Using LDA in GPAW, I calculated the orbital moment of the most magnetic element for one candidate at a time, to find which of 9 crystals of three elements reaches 0.039 μB within 0.002 μB.

As a starting point, here are the maximum atomic spin moments of the candidates from earlier calculations.

```
candidate,structure,max. spin moment of an atom (μB)
MnGaNi2,I4/mmm,2.92
MnFe3Co2,P-3m1,2.36
CrCo2Ge,Heusler,1.90
MnInPd2,Heusler,3.62
Co2NiRh,Pmm2,1.65
MnAu2Sn,Heusler,3.67
MnFe2Co,P4/mmm,2.02
Fe2CoGe,F-43m,2.49
MnNi6Sn,P4/mmm,2.66
```

Earlier results for crystals of three elements show that those with a larger maximum atomic spin moment mostly have a lower orbital moment of the most magnetic element. I used this to guide the choice of candidates.

1. The search began with MnInPd2, which gave 0.023 μB.
2. Since this falls short of the target, I turned to a crystal with a smaller maximum atomic spin moment, namely MnGaNi2 (2.92 μB), and obtained 0.040 μB.

The search can stop here, as this crystal matches the target value, 0.039 μB.